Which of 12 crystals with the spinel structure has a lattice parameter a of 10.2845 Å, within 0.1000 Å? The lattice parameter a is calculated for one candidate at a time, with LDA in SIESTA.

The table lists the candidates with their known mean atomic mass.

| candidate | mean atomic mass (u) |
|---|---|
| MgAl2S4 | 29.5 |
| CdAl2O4 | 32.9 |
| CuRh2Se4 | 83.6 |
| CdRh2O4 | 54.6 |
| NiRh2S4 | 56.1 |
| ZnRh2O4 | 47.9 |
| CuRh2Te4 | 111.4 |
| CuRh2S4 | 56.8 |
| Co2CuS4 | 44.2 |
| ZnNi2O4 | 35.3 |
| Ga2CdSe4 | 81.1 |
| Al2CdSe4 | 68.9 |

Earlier results for crystals with the spinel structure suggest a rule. A higher mean atomic mass mostly comes with a larger lattice parameter a. Candidates were chosen with this in mind.

1. The first candidate is ZnNi2O4. Its lattice parameter a is 8.0759 Å.
2. The result is too low. The next crystal, CuRh2Se4, has a higher mean atomic mass of 83.6 u. It yields 10.2516 Å.

The search ends with CuRh2Se4. Its value of 10.2516 Å meets the target.